Calculations with PET-OMat-S in UPET are used to find the share of Zn replaced by In at which MgZn2O3 (Cm) has a lattice parameter c of 7.751 Å, to within 0.009 Å. The choice is limited to 0, 8.33, 12.5 and 25 %, because runs were possible only at these settings.

Starting at 25 % gives a value of 7.926 Å. With the first run at the limit of the range and its value too high, only the settings on the far side were left to try. 8.33 % came next and gave 7.816 Å. Going in the same direction, the next run is at 0 %, since the last step was not large enough. The result is 7.753 Å. This is within the tolerance, so the search ended after three runs.